I looked for a crystal among 10 crystals that contain gallium with a band gap of 1.0 eV, within 0.1 eV, calculating the band gap for one candidate at a time with LDA in VASP 6.6.1. Before these calculations, I relaxed all structures with PBE+D3(BJ). For all candidates, the mean atomic mass is known beforehand. The values are listed below.

```
candidate,structure,mean atomic mass (u)
Ga2TeSe,P-6m2,86.5
Ga8Se7S,Cm,71.4
Ga2SeS,Cm,62.6
GaB3P2N2,Imm2,24.0
GaS,P6_3mc,50.9
Ga4Te3Se2S,Cm,85.2
GaSe,R3m,74.3
AlGaTe2,P3m1,88.0
AlGa3Se4,P3m1,69.0
Ga4Te3S3,Cm,75.8
```

I picked the next candidate using a trend seen in earlier results for crystals that contain gallium, where those with a higher mean atomic mass mostly have a smaller band gap.

Starting with Ga8Se7S, I obtain 0.7 eV.

To raise the result, I turned to Ga2SeS, which has a lower mean atomic mass of 62.6 u. Its result is 0.9 eV.

This crystal is therefore the one I was looking for.